We sought, among 10 crystals of space group P3m1 that contain phosphorus, a crystal with a maximum zone-centre phonon frequency without LO shift of 416 cm⁻¹, within 10 cm⁻¹. The maximum zone-centre phonon frequency without LO shift was calculated for one candidate at a time with LDA in CP2K. The following table lists, for each candidate, the bulk modulus established in earlier calculations.

| candidate | bulk modulus (GPa) |
|---|---|
| InBAsP | 87.0 |
| Al2PN | 118.6 |
| Al3AsPN | 96.3 |
| CuAsPCl | 52.4 |
| GaBP2 | 116.5 |
| Al3As2P | 78.9 |
| B3SbAsP | 136.0 |
| ScAlP2 | 76.3 |
| Ga3SbAsP | 69.3 |
| Al4AsP3 | 84.8 |

Previous results for crystals of space group P3m1 that contain phosphorus show a general tendency for the maximum zone-centre phonon frequency without LO shift to be higher when the bulk modulus is higher, and candidates were chosen with this in mind.

The first calculation, for GaBP2, yields a maximum zone-centre phonon frequency without LO shift of 722 cm⁻¹.

The value lies above the target. The next candidate, Ga3SbAsP, has a lower bulk modulus of 69.3 GPa and yields 359 cm⁻¹.

A linear estimate from the two most recent results places the target near a bulk modulus of 76.7 GPa. The nearest remaining candidate is ScAlP2, with 76.3 GPa, which yields 394 cm⁻¹.

A straight line through the last two results puts the target at a bulk modulus of about 80.7 GPa. Of the remaining candidates, Al3As2P comes closest (78.9 GPa), and it gives 435 cm⁻¹.

After four runs, the search was stopped without a match. On the basis of the results obtained and the rule used to guide the search, the crystal sought should have a bulk modulus between 76.3 GPa and 78.9 GPa, but none of the untried candidates falls within this range. The closest value found was that of Al3As2P, at 435 cm⁻¹.